Problem: which of the 10 crystals that contain tin has a maximum zone-centre phonon frequency without LO shift of 647.1 cm⁻¹, to within 20.0 cm⁻¹? The maximum zone-centre phonon frequency without LO shift is calculated with MACE-MPA-0 in MACE, one candidate at a time.

For every candidate the mean atomic mass is known in advance:

\begin{tabular}{lr}
\hline
candidate & mean atomic mass (u) \\
\hline
Si3Ge2Sn (P3m1) & 58 \\
MgZnSiSnO6 (R3) & 33 \\
Mg2CdSnO4 (Imm2) & 43 \\
Zn6SnO7 (Imm2) & 44 \\
SrSn2As2 (R-3m) & 95 \\
Si4SnC5 (I-4) & 29 \\
ZnSi2SnO7 (C2) & 32 \\
Cd4SiSnO8 (F-43m) & 52 \\
HfSnO3 (R3m) & 69 \\
Li2SnO3 (Cmc2\_1) & 30 \\
\hline
\end{tabular}

Among crystals that contain tin, a higher mean atomic mass has mostly gone with a lower maximum zone-centre phonon frequency without LO shift in earlier results, and we use this to choose. We begin with ZnSi2SnO7, which gives 1094.2 cm⁻¹. The value is too high. Moving to a higher mean atomic mass, HfSnO3 (69 u) gives 540.1 cm⁻¹. A linear estimate from the last two results gives a mean atomic mass of roughly 62 u. The closest remaining candidate is Si3Ge2Sn, at 58 u, which gives 371.1 cm⁻¹. Contrary to the rule of thumb, Si3Ge2Sn took the result further from the target. The mean atomic mass alone does not decide the matter, and we go on. Since the value falls short of the target, we choose a lower mean atomic mass: MgZnSiSnO6 (33 u), which gives 660.4 cm⁻¹. This crystal therefore meets the requirement, which ends the search.